The question addressed here is which share of Al replaced by Ga brings the density of Al5InAs5P (Cm) to 4.693 g/cm³, to within 0.050 g/cm³, and it is answered by a series of GFN1-xTB calculations with tblite. Within the present set of calculations, the setting can take only the values 0, 40, 60, 80 and 100 %, and values in between are not accessible.

The search opens with a run at 80 %, which gives 4.855 g/cm³. The result lies above the target. One run alone does not reveal the direction in which to move, so we try 60 % next and obtain 4.681 g/cm³. With this value inside the tolerance, the search is complete after two runs. From interpolation between the runs, a value of exactly 4.693 g/cm³ corresponds to a setting of about 61.4 %.